The task is to identify, among 14 crystals that contain oxygen, one with a band gap of 6.7 eV within 0.3 eV. Calculations with r2SCAN in the unnamed code are carried out for one candidate at a time.

The table below records the shortest interatomic distance of the candidates, taken from earlier calculations.

| candidate | structure | shortest distance (Å) |
|---|---|---|
| La2O3 | P-3m1 | 2.37 |
| ZrO2 | P2_1/c | 2.05 |
| TlRhO2 | R-3m | 2.06 |
| SiO2 | P3_221 | 1.61 |
| LiTaO3 | R3c | 1.91 |
| EuO | rock salt | 2.52 |
| MnO | rock salt | 2.23 |
| HfO2 | Pca2_1 | 2.03 |
| LiNbO3 | R3c | 1.88 |
| Al2O3 | corundum | 1.86 |
| KNbO3 | P4mm | 1.84 |
| CoPdO2 | R-3m | 1.89 |
| SiO2 | P3_121 | 1.61 |
| TeO2 | fluorite | 2.31 |

Earlier results for crystals that contain oxygen show that those with a larger shortest interatomic distance mostly have a smaller band gap, and this guides the choice of candidates. The first candidate is TlRhO2, whose band gap comes out as 0.0 eV. As the value is too low, the search moved to a smaller shortest interatomic distance, taking SiO2 (P3_221) (1.61 Å). The outcome was 6.6 eV. As this agrees with the target of 6.7 eV, the crystal in question is the one sought, found after two runs.